Goal: a density of 5.27 g/cm³ (tolerance 0.02 g/cm³) for CdS (wurtzite), by adjusting the pressure. Method: PET-OMAD-S in UPET 0.3.1. Calculations can be carried out at 0, 1.5, 3, 4.5 and 6 GPa and at no other setting.

The first run, at 0 GPa, gave 4.85 g/cm³. The last value was too low. Because pressure raises the density, I chose 3 GPa for the next run, and it gave 5.07 g/cm³.

From a straight line through the last two runs I expected the target near 5.7 GPa. The run at 6 GPa, the nearest setting, gave 5.26 g/cm³. The result lies within the tolerance of the target, so no further runs are needed.